Strain along [001] under uniaxial stress and the volume per atom of FeSi (P2_13)

For FeSi (P2_13), the question was at which strain along [001] under uniaxial stress its volume per atom would equal 11.043 Å³, within 0.006 Å³. It was answered with PBE calculations run in VASP. Only 0, +0.8, +1.6 and +2.4 % were available as settings for the runs.

The search began at 0 %, which gave 10.999 Å³. The value so far was too low. Since stretching a crystal usually gives it more volume, the next run used +1.6 %, which gave 11.085 Å³. The straight line through the two latest points met the target at about +0.82 %. At +0.8 %, the nearest available setting, the result was 11.041 Å³. That value was close enough to 11.043 Å³, and the search stopped there, having taken three runs.